# Searching among crystals of three elements for a target volume per atom

Out of 14 crystals of three elements, we wanted the one whose volume per atom is 31.63 Å³, give or take 0.70 Å³. Each candidate was calculated in turn with MACE-MPA-0+D3(BJ), using MACE.

Before starting, we already had the mean atomic mass for all candidates, given in the following table.

| candidate | mean atomic mass (u) |
|---|---|
| Mg5Zn2O7 (C2/m) | 26.0 |
| SnSeS (Cc) | 76.6 |
| HfTi2O6 (I4/mmm) | 41.1 |
| WMo2Se6 (Cm) | 94.4 |
| B2PN (P-6m2) | 16.7 |
| AlGa2N3 (I-4m2) | 34.7 |
| YCrO3 (Pnma) | 37.8 |
| ZnPb3O4 (P4mm) | 93.9 |
| BiSbO4 (Cmmm) | 65.8 |
| NbCuO3 (R3c) | 40.9 |
| Hf2PtS6 (C2/m) | 82.7 |
| AlIn3N4 (P3m1) | 53.4 |
| Cd2TeSe (Cm) | 107.8 |
| Sc4Te3Se3 (P2/m) | 80.0 |

A helpful pattern from earlier work on crystals of three elements is that those with a higher mean atomic mass mostly have a larger volume per atom. We can use that to decide which candidate to try.

I started with AlGa2N3, which gives 11.07 Å³. This is less than the target, which points toward a higher mean atomic mass. Cd2TeSe, with 107.8 u, gives 31.88 Å³. This is close enough to the target of 31.63 Å³, so the search ends here, after two runs.